Dependence of the electron affinity of MoS2 (P6_3/mmc) on number of layers

The question addressed was at what number of layers the electron affinity of MoS2 (P6_3/mmc) would be 4.201 eV, with a tolerance of 0.010 eV. It was answered by a series of PBE calculations in VASP 6.6.1. The crystal structures had been relaxed beforehand with PBE+D3(BJ). The calculations were restricted to 1, 2, 3 and 5 layers, and no other settings were available.

A first calculation was carried out at 3 layers and gave 4.278 eV.

The result exceeded the target. With only one run, the direction of change was not yet known, so a further run was made at 2 layers, which gave 4.194 eV. This value satisfied the tolerance set for the target, and the search finished after two runs in total.